Calculations with RPBE in SIESTA are used to identify, among 9 crystals that contain calcium, a crystal with a formation energy of −1.019 eV/atom, within 0.090 eV/atom. Candidates are taken one at a time. The table below lists the volume per atom of each candidate as obtained in earlier calculations.

| candidate | structure | volume per atom (Å³) |
|---|---|---|
| Ca2AlAuO4 | P4/mmm | 13.89 |
| CaHg5 | P6/mmm | 25.19 |
| CaPdF6 | R-3 | 14.92 |
| CaSi | Cmcm | 24.41 |
| Ca2CrWO8 | I-4m2 | 15.36 |
| Ca2ScAuO4 | P4/mmm | 14.73 |
| CaY6Ag | P-6m2 | 32.19 |
| CaNiPCl | I-4m2 | 20.94 |
| CaCrO4 | I4_1/amd | 14.70 |

Previous results for crystals that contain calcium show volume per atom and formation energy rising together in most cases, those with a larger volume per atom having a higher formation energy. This was used to direct the search.

1. The search begins with Ca2CrWO8, which gives −2.584 eV/atom.
2. The result lies below the target, so CaHg5, whose volume per atom is larger at 25.19 Å³, is calculated next. It yields −0.147 eV/atom.
3. A linear estimate based on the two most recent results suggests a volume per atom near 21.67 Å³. Calculated next is CaNiPCl, the nearest remaining at 20.94 Å³, giving −0.702 eV/atom.

The search ended without a result. On the evidence of the computed values and the rule that guided the selection, the sought crystal would have a volume per atom between 15.36 Å³ and 20.94 Å³, but none of the remaining untried candidates falls within that range. The closest value obtained was that of CaNiPCl, at −0.702 eV/atom.